Question: which of the 10 crystals of space group F-43m that contain oxygen has an effective electron mass of 0.8 mₑ, within 0.1 mₑ? The effective electron mass is calculated with PBE in CP2K 2026.2, one candidate at a time. The crystal structures were relaxed beforehand with PBEsol. The minimum direct gap of each candidate is known from earlier calculations:

<table>
<tr><th>candidate</th><th>minimum direct gap (eV)</th></tr>
<tr><td>ZnIn4CdO8</td><td>1.21</td></tr>
<tr><td>SrLiHfBiO6</td><td>1.75</td></tr>
<tr><td>ZnGa4CdO8</td><td>2.10</td></tr>
<tr><td>LaTiAlSnO6</td><td>2.21</td></tr>
<tr><td>CaAlPbBiO6</td><td>0.36</td></tr>
<tr><td>Li5SbO</td><td>0.82</td></tr>
<tr><td>KLaNbBiO6</td><td>1.66</td></tr>
<tr><td>Li5AsO</td><td>0.42</td></tr>
<tr><td>Li5PO</td><td>0.66</td></tr>
<tr><td>SnSiO4</td><td>2.91</td></tr>
</table>

For crystals of space group F-43m that contain oxygen, earlier results indicate that minimum direct gap and effective electron mass mostly rise together: a larger minimum direct gap usually means a larger effective electron mass. The next candidate is picked on this basis.

Run 1, Li5AsO: 0.1 mₑ. Too low. Next candidate, larger in minimum direct gap: LaTiAlSnO6 (2.21 eV), with 1.1 mₑ. The linear estimate for the minimum direct gap is about 1.67 eV, and of the remaining candidates KLaNbBiO6 comes nearest, with 1.66 eV. It gives 0.8 mₑ. The target is 0.8 mₑ, and this crystal meets it. Total: three runs.